### Finding the share of As replaced by Sb that gives In2AsP (P3m1) the wanted lattice parameter c

Goal: find the share of As replaced by Sb at which In2AsP (P3m1) has a lattice parameter c of 6.9358 Å, give or take 0.0100 Å. Method: PBEsol in the unnamed code. Calculations were possible at 0, 33.3, 66.7 and 100 %, and at no other settings.

At 66.7 % the result is 7.1201 Å. That's too high, and one run doesn't show which way to go, so the next is at 33.3 %. It gives 7.0272 Å. A straight line through the last two runs reaches the target at about 0 %. The nearest available setting is 0 %, which gives 6.9337 Å. That is within the tolerance, so the search stops here.